The target is a minimum direct gap of 1.38 eV for Zr2Hf2SnS10 (P-3m1), within 0.01 eV, and the setting to find is the biaxial strain in the (0001) plane. The runs used LDA in ABINIT. Structure relaxation was done earlier, with PBE+D3(BJ). The available settings for runs are -0.75, 0, +0.75 and +1.5 %, and no others.

I started at +1.5 %, which gives 1.22 eV.

With the first run at the limit of the range giving a value that was too low, every remaining setting lies on one side of it. Next in line was +0.75 %, which gave 1.28 eV.

A linear estimate through the last two runs gives about -0.50 %. -0.75 % is the nearest setting there, with 1.38 eV.

That is within the tolerance of the target, so the search ends here.